**Strain along [0001] under uniaxial stress required for a target band gap in Sc2AlN3 (P-3m1)**

The question was at which strain along [0001] under uniaxial stress the band gap of Sc2AlN3 (P-3m1) reached 0.453 eV, within 0.008 eV. It was answered with PBE calculations in VASP. Runs were available for -1.2, 0, +1.2 and +2.4 %, and only for these.

Starting at 0 %, the calculation returned 0.393 eV. Too low so far. The direction could not be told from one run, so a run at -1.2 % was added, which gave 0.336 eV. A straight line through the last two runs reached the target at about +1.3 %. The nearest available setting was +1.2 %, which gave 0.448 eV. This was within the tolerance, and the search ended after three runs.